**Search over biaxial strain in the (0001) plane for a wanted volume per atom of FeCo3S8 (R-3)**

For FeCo3S8 (R-3), the biaxial strain in the (0001) plane was sought at which the volume per atom equals 13.89 Å³, within 0.04 Å³. The answer was obtained from PET-OMat-S calculations in UPET 0.3.1. Calculations are restricted to the settings -2, -1, 0, +1 and +2 %, and no others can be run.

At -2 %, the first run gave 13.35 Å³. The run so far gave a value that is too low, and stretching a crystal usually gives it more volume. This points towards -1 %, which was run next and gave 13.54 Å³. A linear estimate from the last two runs puts the target at about +0.8 %, so the nearest setting available, +1 %, was used next. It gave 13.91 Å³. The target of 13.89 Å³ is met within the tolerance, so no further runs were needed.